For NaZnF3 (Pnma), we are looking for the biaxial strain in the (001) plane that gives a minimum direct gap of 4.55 eV within 0.01 eV. Each run is an r2SCAN+rVV10 calculation in VASP. Before these calculations, we relaxed all structures with r2SCAN. The available settings are -3, -1.5, 0, +1.5 and +3 %, and nothing in between can be run.

We started at −1.5 % and got 4.59 eV. Too high so far. To see which way the value moves, we ran a second point at +1.5 % and got 4.50 eV. Following a straight line through the last two runs, the target should be near −0.2 %. At 0 %, the nearest setting available, we get 4.55 eV. This meets the target of 4.55 eV within the tolerance, and the search is finished.

All runs from this round are collected below, oldest first.

| strain (%) | minimum direct gap (eV) |
|---|---|
| −1.5 | 4.59 |
| 1.5 | 4.50 |
| 0 | 4.55 |